**Search among crystals that contain silicon for a given band gap**

We screen 10 crystals that contain silicon for a band gap of 3.21 eV, within 0.10 eV, calculating one candidate after another with PBE+D3 in SIESTA. Structural relaxation preceded these calculations and was done with PBE. Known values of the mean atomic mass for the candidates:

```
candidate  structure  mean atomic mass (u)
ZnSiS3           R3c                  37.9
In2Si2O7        C2/m                  36.2
ZnAl6SiN8         Pm                  23.0
Mg2SiSnN4        I-4                  31.4
Si3N4           P31c                  20.0
SiGeO4        C222_1                  27.5
SiO2          rutile                  20.0
Bi2SiO5       Cmc2_1                  65.8
Si5GeN8           Pm                  23.2
Si3Ge3N8          Cc                  29.6
```

In crystals that contain silicon, earlier results link a higher mean atomic mass mostly to a smaller band gap. This trend guides which candidate comes next. Mg2SiSnN4 comes first and gives 2.13 eV. Since the value falls short of the target, Si3N4 follows, with a lower mean atomic mass (20.0 u) and a result of 4.58 eV. A straight line through the last two results puts the target at a mean atomic mass of about 26.4 u. Of those left, SiGeO4 comes nearest (27.5 u) and gives 3.98 eV. This is too high, so a crystal with a higher mean atomic mass is next: Si3Ge3N8, at 29.6 u. It gives 3.14 eV. This crystal satisfies the target within tolerance and is the one sought.